# Searching films with (100) faces for a target ionisation energy

The search covers 11 films with (100) faces. The goal is an ionisation energy within 0.2 eV of 8.9 eV, computed with rSCAN in VASP for one candidate after another. Structure relaxation had been done beforehand with PBEsol.

Each candidate's band gap is already available from earlier calculations, as shown here.

\begin{tabular}{lrrr}
\hline
candidate & crystal structure & film & band gap (eV) \\
\hline
HfTiO4(100) & C2/m & 15.1 Å & 2.6 \\
RbC2N3(100) & Pbcm & 8.6 Å & 5.0 \\
GeO2(100) & rutile & 6.6 Å & 2.9 \\
Pb5Te2Se3(100) & C2/m & 12.7 Å & 1.1 \\
Al2AsP(100) & Pmn2\_1 & 3.9 Å & 2.4 \\
Si5Sn(100) & I-4m2 & 7.9 Å, H-capped & 1.0 \\
Ag2Se(100) & P2\_12\_12\_1 & 9.0 Å & 1.4 \\
Pb2SeS(100) & Pmn2\_1 & 8.6 Å & 1.3 \\
Si3Ge(100) & Fmm2 & 11.7 Å, H-capped & 1.0 \\
SnO2(100) & P4\_2/mnm & 11.9 Å & 1.9 \\
CaHgF4(100) & Cmmm & 10.9 Å & 2.3 \\
\hline
\end{tabular}

In earlier results on films with (100) faces, the ionisation energy was mostly higher for those with a larger band gap. This trend guides the choice.

1. We begin with Si3Ge(100). Its ionisation energy comes out as 4.7 eV.
2. This is too low, so the next candidate has a larger band gap: GeO2(100), at 2.9 eV. It gives 8.9 eV.

With this result, the crystal fits the target of 8.9 eV, and no further candidates are needed. The search took two runs.